### Minimum optical phonon frequency of NiO2 (P-3m1) as a function of biaxial strain in the (0001) plane

Goal: find the biaxial strain in the (0001) plane at which NiO2 (P-3m1) has a minimum optical phonon frequency of 475.43 cm⁻¹, within 1.00 cm⁻¹. We use PET-OMAD-S+D3(BJ) calculations in UPET 0.3.1. The data set covers -1.5, -0.75, 0, +0.75 and +1.5 % and no other settings.

Run 1 is at 0 %. The result is 481.61 cm⁻¹. The result is above the target. A second run at +1.5 % shows the direction. It gives 469.16 cm⁻¹. The last two runs give a linear estimate of about +0.74 %. The next run is at +0.75 %, the nearest available setting. It gives 475.17 cm⁻¹. The result is within the tolerance, so no further run is needed.